### Which of the crystals of four elements meets a set maximum zone-centre phonon frequency without LO shift

Using UPET with PET-MAD-S 1.6, we calculate the maximum zone-centre phonon frequency without LO shift of 12 crystals of four elements one at a time, until one reaches 338 cm⁻¹ within 20 cm⁻¹.

Below, every candidate appears with its known mean atomic mass.

| candidate | structure | mean atomic mass (u) |
|---|---|---|
| Zn3Cd3Se2C2 | Cmm2 | 72 |
| Na2AlBC2 | P-6m2 | 18 |
| CsLiCrO4 | F-43m | 37 |
| PdPt3Si2Ge2 | Pm | 112 |
| Zn2Cd2HgSe5 | P3m1 | 95 |
| HfTi4CN4 | R3m | 44 |
| CsCd4AsN2 | P4/mmm | 86 |
| ZrTi2MoN4 | R3m | 42 |
| PdPt3Si3Ge | Pm | 106 |
| AlW6SiC4 | P-6m2 | 101 |
| Ta2WCN2 | P3m1 | 98 |
| Al5SbAsP3 | R3m | 42 |

Guiding the search is a trend seen earlier in crystals of four elements, whose members with a higher mean atomic mass mostly show a lower maximum zone-centre phonon frequency without LO shift.

A first run on ZrTi2MoN4 yields 570 cm⁻¹. The value lies above the target. Next is Zn3Cd3Se2C2, whose mean atomic mass of 72 u is higher, and it gives 673 cm⁻¹. This run on Zn3Cd3Se2C2 went the wrong way, showing that mean atomic mass is not the only factor. We continue the search. With the result too high, we turn to PdPt3Si2Ge2, which has a higher mean atomic mass (112 u). Result: 355 cm⁻¹. With this result, the crystal that was looked for is found after three runs.